**Going through crystals that contain cadmium to match an effective hole mass**

The goal is to find, among 11 crystals that contain cadmium, one with an effective hole mass of 0.37 mₑ to within 0.04 mₑ. We compute the effective hole mass candidate by candidate, using r2SCAN in VASP.

Here is the band gap for every candidate, taken from earlier calculations:

| candidate | structure | band gap (eV) |
|---|---|---|
| Mg3ZnCd4Te5Se3 | Pm | 1.4 |
| Cd4Te3Se | Cm | 0.9 |
| Cd5HgSe3S3 | P3m1 | 0.7 |
| Mg4ZnCd2O7 | Cm | 1.8 |
| Cd4Te2SeS | R3m | 0.5 |
| Li2CdGeTe4 | I-42m | 1.1 |
| MgZn6CdO8 | Pm | 1.2 |
| BeCdSi2P4 | I-4 | 1.6 |
| Cd2Pb3Se5 | C2/m | 0.8 |
| Be3CdO4 | I-42m | 3.6 |
| Sc4ZnCdO8 | F-43m | 3.6 |

Here is what guides the choice: among crystals that contain cadmium, a larger band gap mostly goes with a larger effective hole mass, going by earlier results.

Our first calculation is for Cd5HgSe3S3, which comes to 0.27 mₑ.

This undershoots. The search turns to Cd4Te3Se, whose band gap is larger at 0.9 eV. The result is 0.24 mₑ.

That didn't go as expected. With Cd4Te3Se we landed further from the target, so clearly the band gap isn't all that matters. Result too low. Next candidate Li2CdGeTe4, band gap 1.1 eV, larger than before. Result 0.37 mₑ.

This is the crystal that meets 0.37 mₑ, and we stop.